Using VASP with HSEsol, we searched for the thickness of a film with (110) faces that brought the ionisation energy of BaTe (rock salt) to 4.481 eV, within a tolerance of 0.002 eV. The geometries were taken from an earlier relaxation with PBEsol. Only the settings 4.9, 9.8, 14.7 and 19.7 Å were available for the calculations.

The search began at 9.8 Å, which gave 4.551 eV.

As the value lay above the target and its dependence on the setting was not yet known, a second point at 19.7 Å was calculated. It gave 4.476 eV.

The results at 9.8 Å and 19.7 Å bracketed the target. A run at 14.7 Å, within this interval, gave 4.481 eV.

This value fell within the tolerance, so the search was concluded after three runs.